Search for a target formation energy among crystals of space group Fm-3m

The aim is to find which of 8 crystals of space group Fm-3m has a formation energy of −0.5761 eV/atom, within 0.0800 eV/atom. The formation energy is calculated for one candidate at a time with MS2 in VASP.

The candidates and their known mean atomic mass are listed below.

| candidate | mean atomic mass (u) |
|---|---|
| InPd6Sn | 109.0 |
| K2TaNbO6 | 44.8 |
| Na2NiF6 | 24.3 |
| InAu6Sn | 176.9 |
| Li6MgCl8 | 23.3 |
| Sr6SnPbO2 | 88.4 |
| InCu6Sn | 76.9 |
| InAg6Sn | 110.1 |

The choice was guided by a trend found in earlier results for crystals of space group Fm-3m: where the mean atomic mass is higher, the formation energy is mostly higher as well.

For the first candidate, InAu6Sn, the formation energy comes out as −0.0867 eV/atom. This result is too high, so a crystal with a lower mean atomic mass is taken next: InAg6Sn, with 110.1 u. It gives −0.0587 eV/atom. For InAg6Sn, the value departs from the target against the expected trend. This shows that other factors besides the mean atomic mass play a part. The search continues. To lower the result, a candidate with a lower mean atomic mass is selected: Sr6SnPbO2 (88.4 u), giving −1.5559 eV/atom. The straight line through the two latest results indicates a mean atomic mass of about 102.6 u. Among those left, InPd6Sn, at 109.0 u, is nearest. It yields −0.5282 eV/atom. This crystal is therefore the one sought.